At which pressure does the band gap of Al3GaB2N6 (P3m1) reach 3.642 eV, within 0.003 eV? Calculations with PBEsol in Quantum ESPRESSO 7.5 can answer this. Runs were possible at a fixed set of settings only. These were 0, 4, 8 and 12 GPa.

We start at 0 GPa. The result is 3.519 eV. With 8 GPa, the value is 3.642 eV. This setting comes next because the first run, at one end of the range, gave a value that was too low. Only one side was left to try. This is close enough to the target of 3.642 eV. The search stops after two runs.